For SrPd2Sb2 (I4/mmm), the volume per atom depends on the biaxial strain in the (001) plane. The search seeks a volume per atom of 24.977 Å³, within 0.030 Å³. The calculations use SIESTA with PBE. Runs can be made at -0.75, 0, +0.75 and +1.5 % only.

The first run is made at −0.75 %. The result is 24.480 Å³. The last result was too low. In general, stretching a crystal usually gives it more volume. This led to +0.75 % as the next setting, with a result of 24.816 Å³.

The last two runs define a straight line. It meets the target at about +1.47 %. The next run is at +1.5 %, the nearest setting. The result is 24.987 Å³. This is within the tolerance, and the search ended.